# Which of the crystals that contain tin has the wanted mean nearest-neighbour distance

Which crystal, of 12 crystals that contain tin, reaches a mean nearest-neighbour distance of 2.568 Å, within 0.040 Å? Candidates are calculated singly with PBEsol in VASP. Each candidate's mean atomic mass, known beforehand, is given below.

```
candidate              structure  mean atomic mass (u)
Ba4CdSnAs4                    Cm                108.01
Sn2Se6C                     C222                 80.36
ZnSnO3                       R3c                 46.42
HfSi2Ge3Sn2O16              Pmm2                 39.41
Fe3Sn                 Cu3Au type                 71.56
TlSnF3          cubic perovskite                 76.02
Zr3SnPb2O9                P4/mmm                 63.38
Li8GeSnO8                   Amm2                 20.83
HgSnSe                    P4/nmm                132.76
BaZrSnPbO6                  Pmm2                 65.05
InAu9Sn2                      P2                177.08
TiCd2SnO6                     R3                 48.74
```

In earlier results for crystals that contain tin, mean atomic mass and mean nearest-neighbour distance mostly rise together. A candidate with a higher mean atomic mass is therefore expected to have a larger mean nearest-neighbour distance. The first candidate is Li8GeSnO8, with a mean nearest-neighbour distance of 1.886 Å. Since the value is too low, Ba4CdSnAs4 is tried next for its higher mean atomic mass of 108.01 u. It gives 2.916 Å. A straight line through the last two results puts the target at a mean atomic mass of about 78.56 u. Sn2Se6C comes nearest among those left, at 80.36 u, and gives 2.247 Å. After three runs, no match has been found. The results and the guiding rule place the mean atomic mass of the wanted crystal between 80.36 u and 108.01 u, but no untried candidate lies in that interval. The nearest value came from Sn2Se6C: 2.247 Å.